# Screening crystals that contain phosphorus by effective hole mass

We search 11 crystals that contain phosphorus for an effective hole mass of 3.4 mₑ, with a tolerance of 0.1 mₑ. Candidates are calculated one by one using r2SCAN in the unnamed code. The table below lists the band gap of each candidate from earlier calculations.

```
candidate   structure  band gap (eV)
Cd2SiGeP4         I-4          1.614
Mg3P2           P-3m1          1.643
GaIn5P6          P31m          1.181
Na4Zn4AsP3      P-43m          0.886
SnPN3            Amm2          1.911
Li4Zn4AsP3      P-43m          1.336
Al2Ga3SbP4        R3m          0.373
Ga5As4P            Cm          1.210
SnPI               Cm          0.535
Na4Mg4Sb3P         Cm          0.962
CsP4F13           I-4          5.024
```

Earlier results for crystals that contain phosphorus suggest a rule. Those with a larger band gap mostly show a larger effective hole mass, and this steers the choice.

We start with Cd2SiGeP4 and obtain an effective hole mass of 0.3 mₑ.

This is too low, so the next candidate has a larger band gap: CsP4F13, with 5.024 eV. It gives 3.4 mₑ.

The target is met by CsP4F13, with 3.4 mₑ. This took two runs.